The strain along [1-100] under uniaxial stress is varied for CdSe (wurtzite). The aim is a density of 5.440 g/cm³, with a tolerance of 0.004 g/cm³. The unnamed code computes each run with HSE06. Only the following settings can be computed: -2.4, -1.2, 0, +1.2 and +2.4 %.

The first run is at 0 %. It gives 5.478 g/cm³.

The value so far is too high. We know that stretching a crystal usually lowers its density. The next setting is therefore +2.4 %. It gives 5.440 g/cm³. This matches the target of 5.440 g/cm³ within the tolerance. The search ends after two runs.